For SrAlGeH (P3m1), the biaxial strain in the (0001) plane that brings the density to 4.118 g/cm³ within 0.008 g/cm³ was sought through calculations with PBEsol in ABINIT. The settings available for the runs are limited to -1, 0, +1 and +2 %.

The search was begun at 0 %, where 4.168 g/cm³ was obtained. Because stretching a crystal usually lowers its density, a value that is too high indicates on which side the next setting should lie. Accordingly, +1 % was tried, with a result of 4.117 g/cm³. The value agrees with the target of 4.118 g/cm³ within the tolerance, and the search was therefore stopped after two runs. Between the runs, exactly 4.118 g/cm³ is reached by interpolation at about +0.98 %.